A crystal with a set volume per atom, chosen from crystals that contain gallium

One candidate at a time, r2SCAN calculations in VASP give the volume per atom of 14 crystals that contain gallium, with the aim of reaching 27.2 Å³ within 0.8 Å³. The table below gives the known mean atomic mass of each candidate.

```
candidate     structure  mean atomic mass (u)
Al3Ga2In2Sb7      I-4m2                  93.0
Al3Ga2AsP4         Imm2                  41.9
AlGa3P2N2            Cm                  40.8
TiGa5Fe2         I4/mmm                  63.5
Ga5SbAs2P2          R3m                  68.2
Ga3In2As5          Imm2                  81.3
Ga2SnTe           I-42d                  96.4
Ba3Ga2O6         I4/mmm                  58.9
Sc2Ga2InN5         Immm                  41.4
Ga2TeSe            Ima2                  86.5
Ga3SbP2            P2/m                  65.5
Al2GaInP4           R3m                  45.3
Ga4PN3             P3m1                  44.0
AlGa2Cu3O6         C2/m                  37.8
```

Among crystals that contain gallium, a higher mean atomic mass has mostly gone with a larger volume per atom in earlier results, and the search uses this as a guide.

Starting with Ga2SnTe, the calculation gives 29.9 Å³.

This is above the target, and Ga2TeSe is chosen next for its lower mean atomic mass of 86.5 u. It yields 26.6 Å³.

This crystal is the one that was looked for, and the search ends after two runs.